Here's the question. At what pressure does the refractive index at 193 nm of Ge3PbTe4 (R3m) reach 0.972, within 0.001? We answer it with r2SCAN calculations in VASP. Runs are possible at 0, 1, 2 and 3 GPa. That's the full list.

The first run is at 0 GPa, and it gives 0.811.

The first run used the extreme setting. Its value came out too low. That leaves one direction. We try 2 GPa and get 0.972. Close enough to 0.972. We can stop.